To determine the biaxial strain in the (0001) plane that gives AlGaIn2O6 (P-6m2) a band gap of 2.608 eV (within 0.010 eV), I performed calculations with r2SCAN in VASP. The crystal structures used here had previously been relaxed with PBEsol. Calculations are available only at the following settings: -2.25, -1.5, -0.75 and 0 %.

I started the search at 0 %, where the value comes out as 2.515 eV. I began at one end of the range of settings, and the result there was too low. All remaining candidates lie on the opposite side, so the second run uses −0.75 %. It gives 2.579 eV. The last step went in the right direction but not far enough, so I moved further, to −1.5 %. This gives 2.642 eV. The closest I can get is −0.75 %, which gives 2.579 eV. The target of 2.608 eV lies between the results for −1.5 % and −0.75 %, neighbouring settings with no other available setting between them, and neither is within the tolerance. Joining the two results by a straight line, I find the target at about −1.10 %.